The task is to find which of 14 crystals that contain cadmium has a band gap of 1.1 eV, within 0.1 eV. The band gap is calculated for one candidate at a time with mBJ in VASP. All calculations used geometries relaxed beforehand with PBEsol. Candidates and their known mean atomic masses:

| candidate | structure | mean atomic mass (u) |
|---|---|---|
| MgCdSn2P4 | I-4 | 62.3 |
| MgCd2C3N6 | C2/m | 30.8 |
| Mg3Cd5O8 | P3m1 | 47.7 |
| Zn3Cd2S5 | R3m | 58.1 |
| ScCdSbS4 | I-4 | 58.2 |
| Cd4HgSe4S | R3m | 99.8 |
| CdPb3Se3S | R3m | 125.4 |
| CdSnSe2 | R-3m | 97.3 |
| ZnCdSiO4 | Imma | 38.6 |
| ZnCdSe2 | P3m1 | 83.9 |
| CdSnO3 | Pnma | 55.8 |
| Cd3TeSeS | P3m1 | 96.0 |
| ZnIn4CdO8 | F-43m | 54.6 |
| HfCdAs2O8 | I-4m2 | 47.4 |

For crystals that contain cadmium, earlier results indicate that a higher mean atomic mass mostly goes with a smaller band gap. The next candidate is chosen on this basis. MgCd2C3N6 is calculated first and gives 4.1 eV. The result exceeds the target. The next candidate has a higher mean atomic mass: Cd3TeSeS (96.0 u), which gives 1.2 eV. This meets the target of 1.1 eV, so the search ends with this crystal after two runs.